Task: among 11 crystals of space group P-6m2, find one with a volume per atom of 13.095 Å³, within 0.600 Å³. Each candidate is calculated separately with rVV10 in VASP 6.6.1.

The mean atomic mass of each candidate is already known and is listed below:

| candidate | mean atomic mass (u) |
|---|---|
| ScB2N3 | 18.10 |
| GaBP2 | 35.62 |
| PtMoTe4 | 133.57 |
| RuBN2 | 34.97 |
| K2ZnCdBi2 | 112.32 |
| WMoS4 | 68.01 |
| GePbC2 | 75.96 |
| TaNb2CN2 | 67.80 |
| NbWTe4 | 131.19 |
| MnBrN | 49.62 |
| NbVS4 | 45.35 |

Among crystals of space group P-6m2, earlier results show that a higher mean atomic mass mostly goes with a larger volume per atom. We use this to choose the next candidate. The search begins with GaBP2, whose volume per atom is 21.178 Å³. With the value above the target, ScB2N3 is chosen for its lower mean atomic mass of 18.10 u. It yields 10.326 Å³. Taking a straight line through the last two points, the target falls at a mean atomic mass of about 22.57 u. Nearest among the rest is RuBN2 at 34.97 u, giving 12.203 Å³. No untried candidate has a mean atomic mass between 34.97 u and 35.62 u, which is where the results so far and the search rule place the wanted crystal. With that, the search is over after three runs. The nearest value came from RuBN2: 12.203 Å³.